# On the choice of share of Bi replaced by Y that gives Bi2SeO2 (I4/mmm) a desired density

This section follows a search for the share of Bi replaced by Y that gives Bi2SeO2 (I4/mmm) a density of 6.23 g/cm³, within 0.20 g/cm³, the density being calculated with SevenNet-l3i5 in SevenNet 0.13.0. The search is confined to the settings 0, 25, 50, 75 and 100 %, since these are the only ones at which a run can be made.

The search opens with a run at 0 %, which gives 9.20 g/cm³. The search began at an end of the available settings, where the result proved too high. With every remaining option on the opposite side, the natural next step was 25 %, and it produced 8.24 g/cm³. Taking the last two results as lying on a straight line gives an estimate of about 77 % for the target. The closest setting available is 75 %, where the calculation gives 6.29 g/cm³. The result falls within the tolerance of the target, and the search is complete after three runs.